Search over biaxial strain in the (001) plane for SrTi2PbO6 (P4/mmm), target mean nearest-neighbour distance 2.1350 Å within 0.0009 Å, using PBE in Quantum ESPRESSO 7.5. The settings are limited to -0.75, 0, +0.75 and +1.5 %.

Run 1, at 0 %, gives 2.1321 Å. Stretching a crystal usually moves its atoms apart. With the value too low, this points to +0.75 %, which gives 2.1367 Å. The search ends with no setting in tolerance. The results for the neighbouring settings 0 % and +0.75 % bracket the target of 2.1350 Å. +0.75 % comes closest, at 2.1367 Å. Interpolating linearly between them gives about +0.47 %.